The biaxial strain in the (111) plane is sought at which ThB12 (Fm-3m) has a volume per atom of 8.62 Å³ (tolerance 0.03 Å³). Runs are done with r2SCAN in VASP. No settings other than -1.2, 0, +1.2 and +2.4 % can be run.

Starting at 0 %, the result is 8.44 Å³. Status: the value is too low. It is known that stretching a crystal usually gives it more volume. Setting +2.4 % lies on the side this indicates, and its result is 8.80 Å³. The last two runs, joined by a straight line, point to roughly +1.2 %. Run at +1.2 %: 8.62 Å³. The search ends here, since the result is close enough to the target. Total: three runs.